### Following the mean nearest-neighbour distance of K3Nb3B2O12 (P31m) as the biaxial strain in the (0001) plane changes, up to the target value

Using PBEsol in VASP, we look for the biaxial strain in the (0001) plane that brings the mean nearest-neighbour distance of K3Nb3B2O12 (P31m) to 1.83 Å, within 0.01 Å. What we have to work with is a fixed set of settings, namely 0, +0.8, +1.6 and +2.4 %.

We start at 0 %, which gives 1.81 Å.
What we have so far is too low. Physics helps here: stretching a crystal usually moves its atoms apart. Following that, the next setting is +1.6 %, and it gives 1.85 Å.
Drawing a straight line through the last two points puts the target near +0.80 %, so we go to +0.8 %, the closest available setting, and get 1.83 Å.
This lands close enough to 1.83 Å, so we are done after three runs.